Tuning the mean nearest-neighbour distance of ZrInCu2 (Heusler) by varying the pressure

For ZrInCu2 (Heusler), the pressure was varied to bring the mean nearest-neighbour distance to 2.7013 Å, within 0.0020 Å. Each run was an LDA calculation in GPAW 26.7.0. Calculations could be done only for the settings 0, 2, 4, 6 and 8 GPa, and no values between or beyond these were available.

The first setting tried was 0 GPa, and the result was 2.7145 Å. At this point the value was too high. From physics, pressure usually brings the atoms closer together. Following this, 2 GPa was run next and gave 2.7024 Å. This result was close enough to the target of 2.7013 Å, and the search was stopped after two runs.